I wanted to find the biaxial strain in the (10-10) plane at which ZnCd5Se3S3 (P3m1) has a mean nearest-neighbour distance of 2.5300 Å (tolerance 0.0010 Å), so I ran VASP with r2SCAN at several settings. The settings available to me are -2.25, -1.5, -0.75 and 0 %, and nothing in between.

Starting at 0 %, I got a value of 2.5375 Å.

The last result was too high, and since stretching a crystal usually moves its atoms apart, -1.5 % was the sensible next setting. That run gave 2.5230 Å.

The last two runs, joined by a straight line, point to about -0.78 %. I went with -0.75 %, the closest I could do, which gave 2.5301 Å.

That falls within the tolerance, so I did not need further runs. It took three runs in all.